Using PET-OMAD-S+D3(BJ) in UPET, we look for the pressure at which WSeS (P-6m2) reaches a mean nearest-neighbour distance of 2.4265 Å, allowing 0.0007 Å either way. Runs can only be done at the following settings: 0, 1.5, 3 and 4.5 GPa.

At 0 GPa, the first calculation gives 2.4405 Å. So far the result is too high. The physics helps here: pressure usually brings the atoms closer together. Following that, we go to 1.5 GPa, which gives 2.4356 Å. A straight line through the last two runs reaches the target at about 4.3 GPa. The nearest available setting is 4.5 GPa, which gives 2.4266 Å. The target of 2.4265 Å is met within the tolerance, and the search ends here.